Target: a volume per atom of 36.536 Å³ for InSb (wurtzite), within 0.100 Å³. Parameter: biaxial strain in the (0001) plane. Method: TPSS in VASP 6.6.1. Only the settings -2, -1, 0, +1 and +2 % can be run.

At 0 %, the calculated value is 35.962 Å³. So far the value is too low. It is known that stretching a crystal usually gives it more volume. The next setting is therefore +1 %, which gives 36.501 Å³. This meets the target of 36.536 Å³ within the tolerance, and the search stops here.